For KTaO3 (cubic perovskite), the biaxial strain in the (001) plane is to be found at which the maximum zone-centre phonon frequency without LO shift equals 644.24 cm⁻¹ to within 6.00 cm⁻¹. The question is answered by calculations with PBEsol, using the unnamed code. No settings other than -3, -2, -1 and 0 % were considered in the calculations.

The search is started at 0 %, where 527.71 cm⁻¹ is obtained. A value that was too low was obtained in the first run, which used one of the two extreme settings. The remaining candidates all lay on one side, and -2 % was taken next. The result was 604.07 cm⁻¹. By a linear estimate from the last two runs, the target lies at about -3.1 %. The run is made at the nearest available setting, -3 %, and gives 648.12 cm⁻¹. This value lies within the tolerance, so the search was concluded after three runs.

A complete record of the runs, arranged in the order in which they were made, is given in the table below.

| strain (%) | max. phonon at Γ, no LO shift (cm⁻¹) |
|---|---|
| 0 | 527.71 |
| -2 | 604.07 |
| -3 | 648.12 |